The task is to identify, from 11 crystals that contain aluminium, a crystal whose band gap equals 1.028 eV within 0.100 eV. I proceed candidate by candidate, calculating the band gap with PBEsol in Quantum ESPRESSO. The table below gives the mean atomic mass of every candidate, which was known before the search began.

\begin{tabular}{lrr}
\hline
candidate & structure & mean atomic mass (u) \\
\hline
Al6CuPt2 & P-3m1 & 68 \\
MgAlGaO4 & Imma & 26 \\
Al3GaSe6 & Cm & 62 \\
NbAl2Ni4Mo & P4/mmm & 60 \\
ZrAl2PbO6 & Imm2 & 45 \\
AlIn2As2N & Imm2 & 70 \\
ZnAlGaO4 & I-4 & 32 \\
AlGa3InAs5 & Imm2 & 73 \\
AlSi & Cmmm & 28 \\
Ga3AlN4 & Pmm2 & 37 \\
AlSbAsP & P3m1 & 64 \\
\hline
\end{tabular}

To choose among the candidates, I rely on a trend seen in earlier results for crystals that contain aluminium: where the mean atomic mass is higher, the band gap is mostly smaller.

I began with ZrAl2PbO6, for which the band gap comes out as 2.313 eV.

The result is above the target. Moving to a higher mean atomic mass, I took Al3GaSe6, at 62 u, which gives 1.041 eV.

That matches the target of 1.028 eV, and the search among the crystals is complete.